This memo describes a search for the strain along [100] under uniaxial stress at which Ta2Nb3C5 (Immm) has a transverse strain of −0.179 %, with a tolerance of 0.040 %. The calculations use revPBE in SIESTA. Only the following settings can be evaluated: -1.5, -0.75, +0.75 and +1.5 %.

An initial run is made at −1.5 % and gives 0.360 %. At this stage the result is too high. It is known that a crystal that is stretched in one direction usually shrinks across it. The search therefore moves to +0.75 %, where the value is −0.175 %. This meets the tolerance, and the search is complete after two runs.